# Identifying a crystal with a prescribed volume per atom among crystals that contain scandium

The goal was to identify which of 13 crystals that contain scandium has a volume per atom of 22.08 Å³ to within 0.50 Å³. For this purpose, the volume per atom was calculated with SevenNet-l3i5 in SevenNet, one candidate after another. As a guide to the search, the table below lists the mean atomic mass of each candidate, which is already known.

```json
[
  {"candidate": "Sc2CoMoO6 (C2/m)", "mean atomic mass (u)": 34.08},
  {"candidate": "ScAlGaInAs4 (Pm)", "mean atomic mass (u)": 69.52},
  {"candidate": "Rb2KScF6 (I4/m)", "mean atomic mass (u)": 36.90},
  {"candidate": "ScTiO3 (R-3c)", "mean atomic mass (u)": 28.16},
  {"candidate": "ScAlMgO4 (R3m)", "mean atomic mass (u)": 22.89},
  {"candidate": "Sc6GaTe2 (P-62m)", "mean atomic mass (u)": 66.07},
  {"candidate": "La2ScAlO6 (R-3)", "mean atomic mass (u)": 44.58},
  {"candidate": "ScVSiGe (Pmc2_1)", "mean atomic mass (u)": 49.15},
  {"candidate": "YSc3AlInAs6 (Pmm2)", "mean atomic mass (u)": 67.93},
  {"candidate": "Sc6AsN5 (P31m)", "mean atomic mass (u)": 34.56},
  {"candidate": "ScGeSbS4 (I-4m2)", "mean atomic mass (u)": 52.51},
  {"candidate": "Sc2GaInSi4O14 (C2)", "mean atomic mass (u)": 27.76},
  {"candidate": "La2ScRuO6 (P4/mmm)", "mean atomic mass (u)": 51.98}
]
```

Earlier results for crystals that contain scandium show that those with a higher mean atomic mass mostly also have a larger volume per atom, and this trend guided the choice among the candidates.

The search started with Rb2KScF6, whose volume per atom comes out as 19.10 Å³. This is below the target, so we turned to a crystal with a higher mean atomic mass, namely La2ScAlO6 (44.58 u), which gives 12.34 Å³. Unexpectedly in light of the rule of thumb, La2ScAlO6 brings the value further from the target, implying that more than the mean atomic mass is involved. We then continued the search. As the value lies below the target, the search continued with ScAlGaInAs4, which has a higher mean atomic mass of 69.52 u and gives 26.49 Å³. A straight line through the last two results puts the target at a mean atomic mass of about 61.75 u. Of those left, Sc6GaTe2 comes nearest (66.07 u), and it gives 22.81 Å³. The value exceeds the target, and we therefore selected ScGeSbS4, whose mean atomic mass of 52.51 u is lower. Its calculation gives 22.15 Å³. Its value matches the target of 22.08 Å³ within the tolerance, so this is the crystal that was sought.